This entry looks for the strain along [100] under uniaxial stress at which Zr4V4ReW3 (C2/m) has a density of 10.65 g/cm³, within 0.01 g/cm³. The runs use AM05 in SIESTA. Only -2, -1, 0, +1 and +2 % can be used as settings.

The search starts at -1 %. The result there is 10.68 g/cm³. So far the result is too high. Since stretching a crystal usually lowers its density, the search moves to 0 %. The value there is 10.65 g/cm³. This is within the tolerance of the target. The search ends.